Finding the biaxial strain in the (110) plane that gives RbHf2GaO6 (P4/mmm) a chosen band gap

Problem: find the biaxial strain in the (110) plane for which the calculated band gap of RbHf2GaO6 (P4/mmm) lies within 0.020 eV of 1.419 eV. Method: LDA, in SIESTA 5.4.2. Before these calculations, the structures were relaxed with a different method, r2SCAN. Only the following settings are available for runs: 0, +1.5, +3 and +4.5 %.

The run at 0 % comes first and gives 1.523 eV. The result at the extreme setting exceeds the target, which leaves settings on a single side. Of these, +3 % is the next to run, and it returns 1.313 eV. If the value changes linearly, the target lies at about +1.5 %. So we take +1.5 %, the nearest setting, and find 1.416 eV. That is within the tolerance, and the search is complete.